At which share of Te replaced by S does the maximum zone-centre vibration frequency of ZnTe (zinc blende) come to 342.1 cm⁻¹, within 7.0 cm⁻¹? Calculations with PBEsol in SIESTA answer this. No values are stored for settings other than 0, 50, 75 and 100 %.

A first calculation at 50 % yields 296.4 cm⁻¹. This is too low, and one run does not show which way to go, so a second run follows at 75 %. It gives 307.3 cm⁻¹. Moving the same way, only further, the next run is at 100 % and gives 342.1 cm⁻¹. This is within the tolerance, so the search ends here.